Using MACE 0.3.16 with MACE-MPA-0, we searched for the biaxial strain in the (001) plane that brought the mean nearest-neighbour distance of Sc2GeTe4 (I-4m2) to 2.9160 Å, within a tolerance of 0.0008 Å. Only the settings 0, +0.8, +1.6 and +2.4 % were available for the calculations.

At +2.4 %, the initial run resulted in 2.9041 Å. With the first result too low at an end of the available range, all remaining candidates lay on a single side. +0.8 % was tried next and gave 2.9156 Å. With this value within the tolerance, the search ended.